Search over share of Hf replaced by Zr for a set Debye temperature in Hf3Si3N8 (R3)

Target: a Debye temperature of 492 K for Hf3Si3N8 (R3), within 6 K. The setting varied is share of Hf replaced by Zr, and each run uses PBEsol in the unnamed code. The choice of setting is confined to 0, 33.3, 66.7 and 100 %.

First run: 459 K at 0 %.

Because the opening run sat at an extreme of the range and fell short, the search can move in one direction only. 66.7 % is next and yields 525 K.

The straight line through the two most recent runs meets the target at about 33 %. At 33.3 %, the nearest setting, the result is 488 K.

This is within the tolerance, so the search ends.